## Screening crystals that contain zinc for a chosen mean nearest-neighbour distance

The task is to find which of 12 crystals that contain zinc has a mean nearest-neighbour distance of 1.446 Å, within 0.030 Å. The mean nearest-neighbour distance is calculated for one candidate at a time, with PET-OMat-S in UPET 0.3.1. The table below lists the known mean atomic mass of each candidate.

```
candidate             mean atomic mass (u)
ZnGa2Te4 (I-42m)                       102
Zn3HgS4 (P-43m)                         66
Y3ZnTlP4 (P-43m)                        73
Li4Zn4AsP3 (P-43m)                      38
Zn3CdSe2S2 (Fmm2)                       66
Mg3Zn3SeS5 (P3m1)                       42
Cs2Zn2Br3Cl3 (P-6m2)                    74
Mg3ZnC4N8 (C2)                          19
Zn3CdTeSe2S (Cmm2)                      78
MgZnCd2S4 (I-4)                         55
MgZnO2 (P-6m2)                          30
MgZn5S6 (Cm)                            45
```

For crystals that contain zinc, earlier results link mean atomic mass and mean nearest-neighbour distance. A higher value of one mostly comes with a higher value of the other. The choice of candidates follows this. A first calculation for Y3ZnTlP4 yields a mean nearest-neighbour distance of 2.643 Å. The result is too high. So the search turns to a lower mean atomic mass. The choice is Mg3ZnC4N8, at 19 u. Its result is 1.435 Å. The tolerance is met. The search ends after two runs.